# Which biaxial strain in the (010) plane gives BaSrHN (Cm) the wanted in-plane stress

This entry searches for the biaxial strain in the (010) plane at which BaSrHN (Cm) has an in-plane stress of 0.738 GPa, within 0.100 GPa. All runs use PBEsol in VASP. Runs are available only at -2, -1, +1 and +2 %.

Run 1 at −2 % gives −1.540 GPa. Current value: too low. It is known that more stretching needs more tensile stress. That points to −1 %, which gives −0.760 GPa.

A linear estimate from the last two runs puts the target at about +0.9 %. The next run is at +1 %, the nearest setting. Result: 0.734 GPa. This meets the target of 0.738 GPa. No further runs.